Among 11 crystals that contain phosphorus, we look for one whose longitudinal speed of sound comes to 5.944 km/s, allowing 0.300 km/s either way. We calculate the longitudinal speed of sound with PBE in VASP, one crystal at a time.

Before we begin, it helps to look at the mean nearest-neighbour distance of each candidate. The values come from earlier calculations and are shown below.

| candidate | mean nearest-neighbour distance (Å) |
|---|---|
| AlBPN (P3m1) | 1.777 |
| AlB2PN2 (I-4m2) | 1.778 |
| Li4Zn4As3P (P-43m) | 2.538 |
| CaLi2MgP2O8 (P-3) | 1.716 |
| Al2Ga3InP6 (P3m1) | 2.393 |
| AlGaIn2As2P2 (Pmm2) | 2.479 |
| B3SbAsP (P3m1) | 2.050 |
| In4As3P (I-42m) | 2.627 |
| Al4AsP3 (R3m) | 2.393 |
| InAuP2 (P-4m2) | 2.470 |
| Si2P2O (Cmc2_1) | 1.896 |

Let us use what is already known about crystals that contain phosphorus. For these crystals, earlier results show that a larger mean nearest-neighbour distance mostly comes with a lower longitudinal speed of sound, and this helps us decide which candidate to try.

1. First we take InAuP2, for which the longitudinal speed of sound is 3.719 km/s.
2. Since the value is too low, a crystal with a smaller mean nearest-neighbour distance is chosen next. This is B3SbAsP, with 2.050 Å, and it gives 7.456 km/s.
3. The result is above the target. Moving to a larger mean nearest-neighbour distance leads to Al2Ga3InP6, whose mean nearest-neighbour distance is 2.393 Å. The calculation gives 6.129 km/s.

That is within the tolerance, which means we have found the crystal we wanted.